# A search of films that contain titanium for a given ionisation energy

Which of the 9 films that contain titanium has an ionisation energy of 7.874 eV? A result within 0.100 eV is accepted, and the ionisation energy is obtained for each candidate separately from LAK calculations in VASP. Before the values were computed, the structures were relaxed with PBE. The table below lists the band gap of the candidates, taken from earlier calculations.

| candidate | crystal structure | film | band gap (eV) |
|---|---|---|---|
| TiSnPb2O6(100) | I4/m | 11.4 Å | 2.462 |
| MgTiO3(0001) | – | 9 Å, Ti at the surface | 2.724 |
| TiO2(100) | C2/m | 11.7 Å | 3.332 |
| Mg2TiSiO6(0001) | – | 9 Å, Si at the surface | 4.014 |
| ZrTiO4(010) | P2_12_12 | 10.3 Å | 3.333 |
| TiSiC2(11-20) | R3m | 9.6 Å | 1.044 |
| Mg2TiSnO6(0001) | – | 9 Å, Sn at the surface | 2.541 |
| Mg2TiGeO6(0001) | – | 9 Å, Ge at the surface | 3.946 |
| HfTiO4(010) | P2_1/m | 7.3 Å | 4.017 |

Earlier results for films that contain titanium show that those with a larger band gap mostly have a higher ionisation energy. This is used to guide the choice of the next candidate.

The first candidate chosen is TiSnPb2O6(100). Its ionisation energy is calculated as 6.206 eV. Since the result falls short of the target, the next candidate should have a larger band gap. Mg2TiGeO6(0001) is chosen (3.946 eV), and 7.634 eV is obtained. As the result is too low, HfTiO4(010) is taken next, its band gap of 4.017 eV being larger. The calculation gives 7.795 eV. Since the target of 7.874 eV is met within the tolerance, this crystal is taken as the answer.